Among 11 crystals of space group P2/m, one with a density of states near the Fermi level of 0.765 states/eV per atom within 0.020 states/eV per atom is sought. The calculations use LAK in VASP, one candidate at a time. All structures come from an earlier relaxation with r2SCAN.

Each candidate comes with a known mean atomic mass, listed here.

| candidate | mean atomic mass (u) |
|---|---|
| Al5Ni2Ru3 | 55.6 |
| ZrPdTe2S2 | 86.2 |
| TiPdTe2S2 | 78.9 |
| PtSnTe4 | 137.4 |
| Ti2NbMoC4 | 41.6 |
| CoNiAu2Sn4 | 123.3 |
| Ti5Si3Ge2 | 46.9 |
| TiTa7 | 164.3 |
| TiRe7 | 168.9 |
| SrZn2N2 | 49.3 |
| HfPdTe2S2 | 100.7 |

Guiding the choice is a rule from earlier results for crystals of space group P2/m: a higher mean atomic mass mostly comes with a higher density of states near the Fermi level.

1. Starting with TiPdTe2S2, the calculation gives 0.378 states/eV per atom.
2. Since the result is too low, PtSnTe4 is chosen next for its higher mean atomic mass of 137.4 u, and it gives 0.403 states/eV per atom.
3. The value lies below the target. A candidate with a higher mean atomic mass is needed. TiRe7, at 168.9 u, gives 0.752 states/eV per atom.

Here the result is within the tolerance around the target 0.765 states/eV per atom, so this is the crystal sought.